# Picking a crystal with a given maximum zone-centre phonon frequency without LO shift from crystals of space group P3m1

Which of these 13 crystals of space group P3m1 reaches a maximum zone-centre phonon frequency without LO shift of 387.97 cm⁻¹ (within 30.00 cm⁻¹)? We check one candidate after another with SevenNet-l3i5 calculations in SevenNet.

From previous calculations, we already know the bulk modulus of every candidate. They are listed below.

```
candidate	bulk modulus (GPa)
Cd4TeSeS2	45
CaZnCdO3	93
ScCuTe2	57
Ti3V3Si2C4	200
TiTa3Al2C2	168
TaSi7Ge4C4	116
CdGeN2	123
AlGa4InAs6	55
FeW3B8	325
MgZnCdS3	58
CoNiSbAs	127
ZnSiN2	180
AlGa2Sb2As	42
```

Earlier results for crystals of space group P3m1 show that those with a higher bulk modulus mostly have a higher maximum zone-centre phonon frequency without LO shift. We use that to pick the next candidate.

First up is AlGa4InAs6, with a maximum zone-centre phonon frequency without LO shift of 324.04 cm⁻¹. Since that falls short, we go for a higher bulk modulus. MgZnCdS3, with a bulk modulus of 58 GPa, gives 349.72 cm⁻¹. To bring the value up, we choose a crystal with a higher bulk modulus, namely CaZnCdO3 (93 GPa). The result is 513.30 cm⁻¹. We stopped here without a match. Going by the results so far and the rule we searched with, the crystal we want should have a bulk modulus between 58 GPa and 93 GPa, but none of the untried candidates falls in that range. The closest we got was MgZnCdS3, at 349.72 cm⁻¹.